Here we search for the biaxial strain in the (110) plane that gives MgZn2CdSe4 (P-42m) a minimum direct gap of 0.98 eV, within 0.01 eV, using PBE in VASP. Only the settings 0, +0.8, +1.6 and +2.4 % are available for runs.

The search begins at 0 %, which gives 1.23 eV.

The first result, taken at an end of the range, was too high. That leaves settings on one side only, so we go on with +0.8 %, which yields 1.15 eV.

A straight line through the last two runs reaches the target at about +2.50 %. The nearest available setting is +2.4 %, which gives 0.98 eV.

That is close enough to 0.98 eV, so we stop.

For reference, the table gives every run in the order in which it was done.

| strain (%) | minimum direct gap (eV) |
|---|---|
| 0 | 1.23 |
| 0.8 | 1.15 |
| 2.4 | 0.98 |